For 11 films with (110) faces, optB88-vdW calculations in SIESTA determine the ionisation energy one crystal at a time until one matches 3.8 eV within 0.2 eV. All structures use geometries that PBE relaxed beforehand. Earlier calculations give the band gap of each candidate, listed below.

\begin{tabular}{lrrr}
\hline
candidate & crystal structure & film & band gap (eV) \\
\hline
SiC(110) & zinc blende & 9.3 Å, H-capped & 2.2 \\
YNbO4(110) & C2/c & 9.6 Å & 3.4 \\
In2AsP(110) & I-42d & 4.3 Å & 1.7 \\
HgTe(110) & zinc blende & 7.1 Å & 1.0 \\
Ca3BN3(110) & P4/mmm & 12.6 Å & 0.8 \\
TiPtSi(110) & half-Heusler & 10.4 Å & 0.2 \\
ScAuGe(110) & half-Heusler & 4.4 Å & 0.4 \\
MgHfN2(110) & I-42d & 5.1 Å & 1.3 \\
SiO2(110) & I-4 & 12.5 Å & 3.8 \\
SiGeO4(110) & C222\_1 & 15.2 Å & 4.0 \\
LiGaS2(110) & I-42d & 10.0 Å & 2.7 \\
\hline
\end{tabular}

Among films with (110) faces, a larger band gap mostly goes with a higher ionisation energy, according to earlier results. The search uses this to pick candidates.

The search begins with Ca3BN3(110), which gives 2.6 eV.

To raise the value, the next candidate is In2AsP(110), with a larger band gap of 1.7 eV. It gives 5.3 eV.

The last two results, joined by a straight line, point to a band gap of about 1.2 eV. Of the candidates left, MgHfN2(110) lies closest with 1.3 eV. It gives 3.8 eV.

The result falls within the tolerance of the target, so this crystal is the one sought, found after three runs.